With PBEsol in VASP, the work function of 13 films with (010) faces is calculated in turn to find one within 0.070 eV of 4.942 eV.

The table lists the mean nearest-neighbour distance of each candidate from earlier calculations.

```
candidate,crystal structure,film,mean nearest-neighbour distance (Å)
NbW(010),Cmmm,6.8 Å,2.7298
TiTaSi4(010),Amm2,7.1 Å,2.4683
TiTaAl3Co(010),Amm2,7.5 Å,2.5231
Ag2PdO2(010),Immm,6.7 Å,2.1185
PdPtSi2(010),Pmn2_1,5.6 Å,2.3977
TiRuO4(010),Cmmm,13.2 Å,1.9065
IrBi2(010),P2_1/c,3.4 Å,2.6139
WMo2(010),Fmmm,11.1 Å,2.6573
Ti5Al2Ge8(010),–,"11 Å, Al at the surface",2.5876
TiIrO4(010),Cmmm,6.5 Å,1.9066
Ta2NbN3(010),Amm2,8.8 Å,2.1433
TiTaGe2(010),Amm2,6.0 Å,2.6020
CoCu3Ag(010),Imm2,3.6 Å,2.4773
```

The choice is guided by earlier results for films with (010) faces: where the mean nearest-neighbour distance is larger, values of work function are mostly lower.

1. The first result, for TiTaGe2(010), is 3.887 eV.
2. The value is too low, so Ag2PdO2(010) is tried next for its smaller mean nearest-neighbour distance of 2.1185 Å. It gives 5.062 eV.
3. By a straight line through the last two points, the target lies at a mean nearest-neighbour distance near 2.1679 Å. The closest candidate left, Ta2NbN3(010) at 2.1433 Å, yields 4.374 eV.

The results so far and the rule that guided the search place the wanted mean nearest-neighbour distance between 2.1185 Å and 2.1433 Å, but no untried candidate falls in that range. The closest result, after three runs, was that of Ag2PdO2(010), at 5.062 eV.